At which strain along [100] under uniaxial stress does the mean nearest-neighbour distance of Al3GaIn2N6 (Cm) reach 1.9401 Å, within 0.0006 Å? I answered this with PBEsol calculations in VASP 6.6.1. I have -2.4, -1.2, 0, +1.2 and +2.4 % to choose from when setting up runs, and nothing in between.

Starting at -1.2 %, I get 1.9373 Å. The result so far is too low. Since stretching a crystal usually moves its atoms apart, I moved to 0 %, which gives 1.9402 Å.

The target of 1.9401 Å is met within the tolerance, and the search stops. For exactly 1.9401 Å, interpolation between the runs gives about -0.04 %.